## The surface energy of films that contain iron: looking for a match

Which of 16 films that contain iron has a surface energy of 0.8 J/m², within 0.1 J/m²? We calculate the surface energy with PBEsol in GPAW 26.7.0, one candidate at a time.

Earlier calculations provide the mean nearest-neighbour distance of every candidate, as listed here.

\begin{tabular}{lrrr}
\hline
candidate & crystal structure & film & mean nearest-neighbour distance (Å) \\
\hline
MnFeGe2(100) & P2\_1 & 4.6 Å & 2.4133 \\
TiFeSb(110) & half-Heusler & 8.3 Å & 2.4158 \\
FeCoB(010) & Ima2 & 7.5 Å & 2.0243 \\
CrFeTe2(10-10) & P-3m1 & 6.9 Å & 2.5777 \\
Fe2CoNi(110) & P4/mmm & 6.1 Å & 2.3862 \\
Zr2Fe(101) & I4/mcm & 4.2 Å & 2.4297 \\
Fe2SiGe(010) & Pmn2\_1 & 5.5 Å & 2.3725 \\
FeSi(001) & P2\_13 & 6.6 Å & 2.2897 \\
FeS2(100) & Pnnm & 4.4 Å & 2.1393 \\
FePdSi4(11-20) & R-3m & 5.6 Å & 2.2984 \\
Fe4Ni(100) & C2/m & 5.7 Å & 2.3718 \\
MnFeCoPt(110) & P4mm & 4.0 Å & 2.4217 \\
FeNi(100) & P4/nmm & 3.7 Å & 2.3361 \\
CrFeTeSe(11-20) & P3m1 & 5.8 Å & 2.3869 \\
MnFeNiPd(110) & Pmm2 & 4.3 Å & 2.4079 \\
Fe3Ge(0001) & P6\_3/mmc & 4.2 Å & 2.4486 \\
\hline
\end{tabular}

Earlier results show that, for films that contain iron, the surface energy is mostly lower where the mean nearest-neighbour distance is larger. This is the rule we use to pick candidates.

First up is FeCoB(010). Its surface energy is 3.6 J/m². We are too high, which points to a crystal with a larger mean nearest-neighbour distance. With 2.4486 Å, Fe3Ge(0001) fits, and it gives 1.9 J/m². The value lies above the target, so we turn to CrFeTe2(10-10), whose mean nearest-neighbour distance of 2.5777 Å is larger. It comes out at 0.8 J/m². With that, this crystal meets the target of 0.8 J/m², and no further candidates need checking.